PBE calculations in SIESTA are used to identify, among 16 crystals that contain scandium, a crystal whose volume per atom equals 10.9 Å³ within 0.5 Å³. One candidate is calculated at a time.

The candidates are listed below together with their known mean atomic masses.

| candidate | mean atomic mass (u) |
|---|---|
| ScTaPb2O6 (Pmm2) | 74 |
| Sc2GeTe4 (I-4m2) | 96 |
| ScAl2InO6 (R3) | 31 |
| Sc2InN3 (Immm) | 41 |
| Sc6FeSb2 (P-62m) | 63 |
| YScGaN3 (P3m1) | 41 |
| Sc3InO6 (Cm) | 35 |
| Sc3AlN4 (R-3m) | 27 |
| ScSn2BiO6 (Imm2) | 59 |
| ScAgF4 (R-3m) | 38 |
| YSc2InN4 (I-4m2) | 44 |
| ScZnGaO4 (R3m) | 35 |
| Sc2Al (P6_3/mmc) | 39 |
| ScGaO3 (C2/m) | 33 |
| ScZn2Al3O8 (R-3m) | 27 |
| ScVSn2O6 (P4/mmm) | 43 |

Earlier results for crystals that contain scandium show that a higher mean atomic mass mostly goes with a larger volume per atom, and this trend is used to guide the choice of candidates.

The first candidate, YScGaN3, yields a volume per atom of 12.1 Å³.

Since this result is too high, a crystal with a lower mean atomic mass is selected next: ScAgF4, with 38 u, which gives 13.5 Å³.

The value obtained for ScAgF4 does not follow the expected trend, suggesting that factors other than mean atomic mass play a role. Further candidates are calculated. As the result is too high, Sc3AlN4 is calculated next, its mean atomic mass of 27 u being lower. It yields 10.8 Å³.

With this value, the target of 10.9 Å³ is reached, and this crystal was taken as the answer after three runs.